For ZnAg2SnS4 (I-4), the pressure is adjusted until the calculated lattice parameter c lies within 0.030 Å of 10.659 Å. All runs use PBEsol in the unnamed plane-wave code. Only the settings 0, 2, 4 and 8 GPa can be computed.

Run 1: at 8 GPa, result 10.395 Å. Present result: too low. Relevant relation: pressure usually shortens the lattice parameters. Next setting: 2 GPa. Result at 2 GPa: 10.778 Å. From the last two runs a linear estimate gives about 3.9 GPa, so the next run is at 4 GPa, the nearest setting to it. It returns 10.655 Å. With this result the target of 10.659 Å is reached within the tolerance, and the search stops.